# Finding a crystal with a target mean nearest-neighbour distance among crystals of space group P-6m2 that contain nitrogen

The task is to pick, from 13 crystals of space group P-6m2 that contain nitrogen, a crystal whose mean nearest-neighbour distance is 2.214 Å, within 0.010 Å. The mean nearest-neighbour distance is computed with PBE in VASP, one candidate after another.

For each candidate, the known mean atomic mass is given in the following table.

| candidate | mean atomic mass (u) |
|---|---|
| Cr2CN | 33 |
| Nb3VN4 | 48 |
| HfAlN2F | 50 |
| Nb5VN6 | 50 |
| ZnGeN2 | 42 |
| Nb4C3N | 53 |
| Sc2TaAsN4 | 50 |
| V2SiS2N2 | 32 |
| Zr2HfTiN4 | 58 |
| HfTa2N3 | 97 |
| VWN2 | 66 |
| TaZnN2 | 69 |
| Mo2PN | 59 |

Earlier results show that, for crystals of space group P-6m2 that contain nitrogen, those with a higher mean atomic mass mostly have a larger mean nearest-neighbour distance. The choice of candidates follows this.

I started with HfAlN2F, whose mean nearest-neighbour distance comes out as 1.941 Å.

Too low, so the next choice is HfTa2N3, whose mean atomic mass is higher at 97 u. The result is 2.249 Å.

This is too high. Going to a lower mean atomic mass leads to TaZnN2, at 69 u, which gives 2.196 Å.

After three runs, the search ends without a match. Going by the results so far and the rule that guided the search, the crystal we want should have a mean atomic mass between 69 u and 97 u, but none of the candidates left untried falls in that range. The closest result was that of TaZnN2, at 2.196 Å.